The question here is at which strain along [110] under uniaxial stress the band gap of PbTe (rock salt) reaches 0.931 eV, within 0.008 eV. We'll answer it with DSH calculations in the unnamed code. Before any of this, the crystal structures were relaxed using r2SCAN. Keep in mind that the choices are 0, +0.75, +1.5 and +2.25 %. We can't do a run at any other setting.

We start at 0 % and get 0.989 eV. Here the first run already used the outermost setting and landed too high. With only one side left to try, we take +1.5 %, and the result is 0.878 eV. A straight line through the last two runs hits the target at about +0.78 %. The nearest setting we can use is +0.75 %, which gives 0.935 eV. That's within the tolerance of the target, so we can stop here.